Among 9 crystals of space group P-43m, the aim was to find one with a minimum optical phonon frequency of 31.5 cm⁻¹, within 3.0 cm⁻¹. Each candidate was calculated separately with MACE-MPA-0 in MACE.

The following table gives the bulk modulus of the candidates, which had been calculated earlier.

```
candidate  bulk modulus (GPa)
Mg3Ni3P4                93.03
Zn3CdO4                115.88
Ni4N                   169.43
Rb4HfSe4                15.17
B4PN3                  222.00
Ge4SnPb3                32.13
Mg3Sb2P4                48.46
MgCu3O4                121.08
Na3CuI4                 15.56
```

Earlier results showed a trend for crystals of space group P-43m: those with a higher bulk modulus mostly had a higher minimum optical phonon frequency. This guided which candidate was tried.

The first calculation was for MgCu3O4, and the result was 101.8 cm⁻¹. Since the result was above the target, I moved to a lower bulk modulus and took Mg3Ni3P4 (93.03 GPa). This gave 89.0 cm⁻¹. This was too high, so a crystal with a lower bulk modulus was chosen next: Ge4SnPb3, whose bulk modulus was 32.13 GPa. It gave 30.8 cm⁻¹. Since this was close enough to 31.5 cm⁻¹, this crystal was the one looked for and the search ended after three runs.